Finding the pressure that gives TiAl (P4/mmm) a chosen shortest interatomic distance

Which pressure gives TiAl (P4/mmm) a shortest interatomic distance of 2.688 Å within 0.009 Å? Runs with PBE in the unnamed plane-wave code answer this. The available settings are limited to -2, -1, 0, 0.9, 2.1, 4.5, 9, 15, 22.5 and 30 GPa.

The first run, at 2.1 GPa, gives 2.808 Å. As pressure usually brings the atoms closer together, a value that is too high points to 22.5 GPa. That run gives 2.689 Å. That matches 2.688 Å within tolerance, and the search stops here, after two runs.